For Nb3Co7Mo3 (R3m), we look for the strain along [0001] under uniaxial stress that brings the density to 9.588 g/cm³, within 0.010 g/cm³. Each run uses PBE in the unnamed code. Here the calculations cover -2, -1, 0, +1 and +2 % and no other settings.

The first run, at +1 %, gives 9.452 g/cm³.

Right now we are too low. Here the physics helps: stretching a crystal usually lowers its density. That points us to −1 %, which gives 9.548 g/cm³.

Fitting a straight line to the last two results, we land at roughly −1.8 %. The closest setting is −2 %, and there we get 9.595 g/cm³.

That is within the tolerance, so we stop here after three runs.